The aim of this series is to determine at which strain along [100] under uniaxial stress the mean nearest-neighbour distance of TaNbN2 (Amm2) reaches 2.1974 Å, within 0.0006 Å. Calculations with r2SCAN in VASP 6.6.1 are used to answer this. Calculations can be carried out only at the following settings: -1, -0.5, 0, +0.5 and +1 %.

The initial run was made at 0 % and produced 2.1992 Å.

Because stretching a crystal usually moves its atoms apart, a value that is too high indicates which side of the range to pursue. The run at -0.5 % was chosen on that basis and yields 2.1960 Å. The search ends without a setting that satisfies the tolerance. The target of 2.1974 Å falls between the results for the adjacent settings -0.5 % and 0 %, and both remain outside the tolerance. Of these, -0.5 % comes closest, giving 2.1960 Å. A straight line between the two results would reach the target at about -0.28 %.